Task: tune the biaxial strain in the (11-20) plane until Zr2CS (P6_3/mmc) has a density of 6.10 g/cm³, within 0.02 g/cm³. All runs are PBEsol in Quantum ESPRESSO 7.5. The available settings are limited to -1.2, 0, +1.2 and +2.4 %, and the answer must be sought among these.

First run at 0 %: 6.26 g/cm³. +1.2 % is the next setting to try, since the current value is too high and stretching a crystal usually lowers its density. It comes out at 6.16 g/cm³.

From a straight line through the two latest results, the target should be near +1.9 %. At +2.4 %, the closest option, the result is 6.06 g/cm³. Neither +1.2 % nor +2.4 % gets within the tolerance of the target, although 6.10 g/cm³ lies between their results and the two settings are neighbours. The nearer one is +2.4 %, with 6.06 g/cm³. A straight line through both results crosses 6.10 g/cm³ at about +1.9 %.